This search looks for the pressure that gives RbScHf2O6 (Amm2) a volume per atom of 13.487 Å³. The tolerance is 0.030 Å³. Each run uses PBE in VASP. Settings are fixed in advance. They are 0, 2.5, 5 and 7.5 GPa, and runs are possible at these only.

A first calculation at 0 GPa gives 14.181 Å³. So far the result is too high. Since pressure lowers the volume per atom, the search moves to 5 GPa. That run gives 13.693 Å³. The last two runs suggest, on a straight line, a setting of about 7.1 GPa. The nearest available one is 7.5 GPa. At 7.5 GPa, the value is 13.482 Å³. The result meets the target of 13.487 Å³ within the tolerance. The search stops after three runs.